### Choosing from crystals of space group C2 by transverse speed of sound

The target is a transverse speed of sound of 3.616 km/s, within 0.080 km/s, among 12 crystals of space group C2. Each candidate's transverse speed of sound is calculated in turn with PBEsol in the unnamed code.

The volume per atom for each candidate, from earlier calculations:

```
candidate,volume per atom (Å³)
Mg2GeSnAs2P2,24.64
Hf2SnO6,23.21
Al2Ag2SeS3,21.45
Zn3Si2GeP6,18.99
Ta2Zn3CdN6,11.89
Al2Ga4PN5,12.39
Cu2B2SeS3,14.40
Zn3SiGe2P6,19.33
AlGaP2Se8,24.83
Al2Ga4P5N,18.30
LaYTa2O8,12.80
Zn2Cd4TeS5,24.09
```

Earlier results for crystals of space group C2 point to a rule that holds for most of them: a larger volume per atom goes with a lower transverse speed of sound. The candidates were picked on that basis. The search begins with Al2Ga4P5N, whose transverse speed of sound is 3.808 km/s. Since the value is too high, the next choice is Zn3SiGe2P6, whose volume per atom is larger at 19.33 Å³. The result is 3.603 km/s. This is the crystal in question. The search is finished after two runs.